Finding the strain along [0001] under uniaxial stress that gives CdS (wurtzite) the transverse strain we want

We run UPET 0.3.1 with PET-OMat-S on CdS (wurtzite) and change the strain along [0001] under uniaxial stress until the transverse strain lands on 0.3 %, within 0.1 %. The settings we can actually compute are -2, -1, +1 and +2 %, and that is the full list.

At +1 %, our first calculation gives −0.3 %. Right now we are too low. Here the physics helps: a crystal that is stretched in one direction usually shrinks across it. That points us to −2 %, which gives 0.6 %. Fitting a straight line to the last two results, we land at roughly −1.0 %. The closest setting is −1 %, and there we get 0.3 %. We are within the tolerance now, so we can stop. In total it takes three runs.